# Search over the biaxial strain in the (010) plane for a target volume per atom of BaSrHN (Cm)

We searched for the biaxial strain in the (010) plane that brought the volume per atom of BaSrHN (Cm) to 20.227 Å³, within 0.060 Å³, using PET-MAD-S 1.6+D3(BJ) calculations performed with UPET 0.3.1. The grid of settings comprised -2, -1, 0, +1 and +2 % only.

Starting at -1 %, we obtained 20.552 Å³.

The value obtained so far was too high. Since stretching a crystal usually gives it more volume, the next run used -2 %, which gave 20.264 Å³. The value was within the tolerance, and the search was complete after two runs.